We want the minimum direct gap of GeSnO4 (Cmmm) at 0.86 eV, within 0.01 eV. Calculations with PBEsol in VASP 6.6.1 tell us which strain along [010] under uniaxial stress achieves this. We treat the settings as a discrete list: -3, -1.5, 0, +1.5 and +3 %. A run at any value outside this list is not possible.

Our first setting is -3 %. It gives 1.07 eV. Our first choice is the setting at one end of the range, and the result is too high. Only one side is left to search. We continue with 0 %, which gives 0.93 eV. We fit a straight line to the last two runs and read off about +1.5 %. The run at +1.5 %, nearest to that, gives 0.86 eV. This result meets the target within the tolerance, and the search ends.